The question is at which strain along [110] under uniaxial stress the volume per atom of MgH2 (rutile) comes to 10.106 Å³, within 0.008 Å³. The runs use PET-OMAD-S in UPET. Runs are possible only at -1, -0.5, 0, +0.5 and +1 %.

Start at +0.5 %. The run gives 10.065 Å³. The value is too low. We know that stretching a crystal usually gives it more volume. So we move to +1 %. The result is 10.103 Å³. This is within the tolerance. The search ends.